The aim is a volume per atom of 11.74 Å³ for MgZn5O6 (C222), with a tolerance of 0.01 Å³. The required biaxial strain in the (010) plane is located by a series of PBEsol calculations in VASP. The settings considered here are restricted to -1.6, -0.8, 0, +0.8 and +1.6 %.

At 0 %, a value of 11.84 Å³ is obtained. It is known that stretching a crystal usually gives it more volume. With the current value too high, the calculation was therefore repeated at -0.8 %, which yielded 11.80 Å³.

A linear estimate from the last two runs places the target near -2.00 %. The closest setting available is -1.6 %, and it yields 11.74 Å³. With this value, the target of 11.74 Å³ is met within the tolerance, so the search was ended after three runs.